The task here is to find the shear strain between [001] and [110] at which MgO (rock salt) has a minimum direct gap of 8.151 eV, allowing 0.010 eV either way. The calculations use GLLB-SC in GPAW 26.7.0. For the structures themselves I relied on a prior relaxation with r2SCAN. I can only run the calculation at the following settings: 0, +1.5, +3 and +4.5 %.

I start with a run at 0 % and obtain 8.320 eV. Since I began at an extreme setting and the value was too high, every remaining candidate lies on one side of it. I therefore move to +3 % and obtain 8.156 eV. The result is close enough to the target, so I end the search after two runs.